To find which of 11 crystals that contain lutetium reaches a minimum direct gap of 3.67 eV within 0.10 eV, we ran PBEsol calculations in VASP, one candidate at a time. Values of formation energy for all candidates were available from earlier calculations:

```
candidate,structure,formation energy (eV/atom)
RbLuTe2,I4/mcm,-1.1066
LuMgAlO4,I4mm,-2.5639
LaLuV2O8,I-4m2,-3.1026
LuYH6O6,P-6,-2.0291
BaNa3LuSe4,P-43m,-1.1687
LuSbO3,R-3,-2.4252
Lu2YSc3O9,P3m1,-3.5500
LuScZr2O7,Imma,-3.4714
LuBO3,R-3c,-3.1409
LuPO4,P2_1/c,-3.0408
LiLu4AlSe8,F-43m,-1.5772
```

Earlier results had shown that, for crystals that contain lutetium, the formation energy and minimum direct gap mostly move in opposite directions, a higher formation energy going with a smaller minimum direct gap. This informed the choice. A first calculation for LuBO3 gave 5.36 eV. The value was above the target. We moved to a higher formation energy and took LuYH6O6 (-2.0291 eV/atom), which gave 3.71 eV. That matched the target of 3.67 eV, and no further crystals were checked.